Finding a given effective hole mass within crystals of space group Cm

Among 12 crystals of space group Cm, one with an effective hole mass of 0.50 mₑ, within 0.05 mₑ, is sought. Each candidate gets a separate PBEsol calculation in VASP. Earlier calculations provide these band gaps for the candidates:

<table>
<tr><th>candidate</th><th>band gap (eV)</th></tr>
<tr><td>Sc2GaN3</td><td>1.41</td></tr>
<tr><td>Ta2Nb4O15</td><td>2.69</td></tr>
<tr><td>Mg3Zn5O8</td><td>1.45</td></tr>
<tr><td>Zn3CdTe4</td><td>0.96</td></tr>
<tr><td>Ga4AsP3</td><td>1.33</td></tr>
<tr><td>Sc2AlInN4</td><td>1.25</td></tr>
<tr><td>Al2B4Sb2AsP3</td><td>0.30</td></tr>
<tr><td>K4AgAuSbAs</td><td>1.02</td></tr>
<tr><td>Ba4Y2ScGaSe10</td><td>1.02</td></tr>
<tr><td>AlGa4BP6</td><td>0.52</td></tr>
<tr><td>Sc2Ge2Te3Se2</td><td>0.43</td></tr>
<tr><td>LaY3Si6N8O6</td><td>2.77</td></tr>
</table>

Earlier results for crystals of space group Cm show that a larger band gap mostly goes with a larger effective hole mass. This guides the choice.

The first candidate is Al2B4Sb2AsP3, with an effective hole mass of 0.28 mₑ. Below the target. Next is AlGa4BP6, whose band gap is larger at 0.52 eV, giving 0.30 mₑ. By a linear estimate from the last two results, the target lies near a band gap of 2.72 eV. The closest candidate left is Ta2Nb4O15 (2.69 eV), which yields 2.02 mₑ. Drawing a straight line through the two latest points gives a band gap near 0.77 eV, so Zn3CdTe4 (0.96 eV) is next. It gives 0.17 mₑ. The last two results, joined by a straight line, place the target at a band gap of about 1.27 eV. Sc2AlInN4, at 1.25 eV, is nearest and gives 0.52 mₑ. This crystal fits the target, and no further candidates are needed.